Finding the biaxial strain in the (010) plane that gives Si2GeSnO8 (Imm2) a set density

We want the biaxial strain in the (010) plane at which the density of Si2GeSnO8 (Imm2) reaches 5.602 g/cm³, within 0.020 g/cm³. Rigid-ion Morse calculations in LAMMPS answer this. Only a fixed set of settings is available: -2, -1, 0, +1 and +2 %.

Run one uses 0 % and yields 5.448 g/cm³. Here stretching a crystal usually lowers its density. Our result is too low, so -1 % is the sensible next step. It yields 5.524 g/cm³. We draw a straight line through the last two results. It hits the target near -2.0 %. We run at -2 %, the closest setting, and get 5.601 g/cm³. The result is within the tolerance, so no further run is needed.